**The density of crystals of four elements and the search for a set value**

The task: find, among 12 crystals of four elements, one with a density of 4.950 g/cm³, to within 0.200 g/cm³. Each candidate is calculated separately with r2SCAN in VASP 6.6.1.

The table below gives the mean atomic mass of all candidates. These values are known beforehand.

```
candidate          mean atomic mass (u)
BaLiCuO2 (Imma)                      48
Si4GeSnC2 (Pm)                       41
Na2Bi2SO3 (Imm2)                     68
GaIn5As3N3 (Cm)                      76
SrPd2BiP (I4mm)                     108
Na2AlBSe4 (I-4)                      50
Zr3HfTi2N6 (Amm2)                    53
YScIn2N4 (Pm)                        52
BeAg2SiS4 (I-4)                      48
Ca2CdGeO5 (Pmm2)                     38
Zn4Te2SeS (P3m1)                     78
TiRuWC (P-6m2)                       86
```

For crystals of four elements, a higher mean atomic mass mostly means a higher density. We use this to choose the next candidate. The search begins with Si4GeSnC2, which gives 4.141 g/cm³. This is too low. So the next crystal should have a higher mean atomic mass. We take BaLiCuO2, with mean atomic mass 48 u. It gives 4.926 g/cm³. So the search ends with this crystal, close enough to 4.950 g/cm³.